**What biaxial strain in the (010) plane gives BaZrS3 (Pnma) the density we want?**

The aim is to find the biaxial strain in the (010) plane that gives BaZrS3 (Pnma) a density of 4.571 g/cm³, within 0.020 g/cm³. This is worked out with a series of calculations using PBEsol in VASP 6.6.1. Only -3, -1.5, 0, +1.5 and +3 % are available as settings for the runs.

At +1.5 %, the first calculation comes out at 4.322 g/cm³. Physics gives a clear hint here, since stretching a crystal usually lowers its density. As the value so far is too low, the next step is -1.5 %, which yields 4.495 g/cm³.

The last two runs, joined by a straight line, reach the target at roughly -2.8 %. So the next run is at -3 %, the nearest setting available, giving 4.564 g/cm³. With this result inside the tolerance, the search is complete after three runs.

The table below lists every run described above, in the order in which they were made.

```
strain (%)  density (g/cm³)
1.5                   4.322
-1.5                  4.495
-3                    4.564
```